**Screening crystals that contain oxygen for a chosen volume per atom**

I looked among 9 crystals that contain oxygen for a volume per atom of 12.172 Å³, within 0.200 Å³. The volume per atom was calculated for one candidate after another, with MACE-MPA-0 in MACE.

The mean atomic mass of each candidate is already known and is listed below.

```
candidate   structure  mean atomic mass (u)
TiGe3O8          Imm2                    33
LaMgAlO4         Aem2                    36
AlAsO4         P3_121                    28
WMo2O9           Cmmm                    43
Zn4SiGeO8         I-4                    35
Li2PbSb2O7     I4/mmm                    48
La2O3            R-3c                    65
ScMnO3           R-3c                    30
NaNbSnBiO6      F-43m                    54
```

For crystals that contain oxygen, earlier results indicate that a higher mean atomic mass mostly goes with a larger volume per atom, and I chose the candidates with this in mind.

I started with ScMnO3, which gives 10.976 Å³.

That is too low, so I turned next to a crystal with a higher mean atomic mass: LaMgAlO4, whose mean atomic mass is 36 u. It gives 13.609 Å³.

A straight line through the last two results puts the target at a mean atomic mass of about 33 u. Of the remaining candidates, TiGe3O8 comes closest (33 u), and it gives 11.403 Å³.

The linear estimate from the last two results is a mean atomic mass of about 34 u. Among the remaining crystals, Zn4SiGeO8 with 35 u is nearest, and its result is 12.244 Å³.

This crystal meets the target of 12.172 Å³, and I ended the search here.